For CaMgC2O6 (R-3), the mean nearest-neighbour distance should come to 1.4666 Å, within 0.0010 Å. Calculations with PBEsol in VASP 6.6.1 determine the pressure needed. Calculations are available only at the following settings: 0, 3, 6 and 9 GPa.

We start at 0 GPa and obtain 1.4796 Å.

The value so far is too high. Since pressure usually brings the atoms closer together, the next run moves to 6 GPa, which gives 1.4662 Å. The result is close enough to the target of 1.4666 Å, and the search stops here.